For AlGaBP3 (C222_1), the task is to tune the shear strain between [010] and [001] until the minimum direct gap is 1.331 eV, within 0.006 eV. Each setting is calculated with PBE in Quantum ESPRESSO 7.5. The setup allows runs at 0, +1.5, +3 and +4.5 % only, and nothing in between.

A first run at 0 % yields 1.399 eV. The first run already used the setting at the end of the range, and its value came out too high. Only settings on one side remain, so the next run used +3 %, which gave 1.332 eV. This lies close enough to the target value of 1.331 eV, so no further runs are needed.